Sought is the share of Sb replaced by As at which LiAgSnSb2 (P-4m2) has a volume per atom of 27.0 Å³, within 0.2 Å³. Calculations with PBE in Quantum ESPRESSO are used. Runs are restricted to 0, 25, 50, 75 and 100 %, and no other settings can be used.

The first run, at 0 %, gives 28.4 Å³. The opening run at the outermost setting gave too high a value. The search was accordingly continued on the only side left, with 50 %, for which 25.9 Å³ was obtained. The linear estimate based on the last two runs is 28 %. Taking the nearest available setting, 25 %, yields 27.1 Å³. The target of 27.0 Å³ is thus met within the tolerance, and the search is concluded after three runs.